Which of 10 crystals that contain lead has a minimum direct gap of 0.826 eV, within 0.100 eV? The minimum direct gap is calculated for one candidate at a time with HSE06 in VASP. Structures had previously been relaxed with PBE.

The candidates, with their known mean atomic mass:

```
candidate            mean atomic mass (u)
SnPb4Te2Se3 (Cm)                   143.96
SnPbB12 (P4/mmm)                    32.55
Sn2Pb3Te3Se2 (I4mm)                139.98
HfAl2PbO6 (P-3m1)                   53.56
PbZrO3 (R3m)                        69.28
Cs2Pb2I3Br3 (Pmmm)                 130.06
HfSnPb2O6 (Pmm2)                    80.76
Pb5Te3SeS (I4mm)                   152.98
Ba2Hf3PbO9 (P4/mmm)                 77.42
ZrTiPb2O6 (R3m)                     64.95
```

Candidates are selected according to a trend among crystals that contain lead: earlier results show that a higher mean atomic mass mostly goes with a smaller minimum direct gap.

The first candidate, SnPbB12, gives a minimum direct gap of 1.327 eV.

To lower the result, HfAl2PbO6, with a higher mean atomic mass of 53.56 u, is calculated next: 2.838 eV.

Against the rule of thumb, HfAl2PbO6 lies further from the target, a sign that mean atomic mass is not all that counts. To lower the result, Cs2Pb2I3Br3, with a higher mean atomic mass of 130.06 u, is calculated next: 2.080 eV.

Too high, so the search turns to a higher mean atomic mass, choosing Pb5Te3SeS (152.98 u), which gives 0.912 eV.

This crystal meets the criterion, and the search concludes after four runs.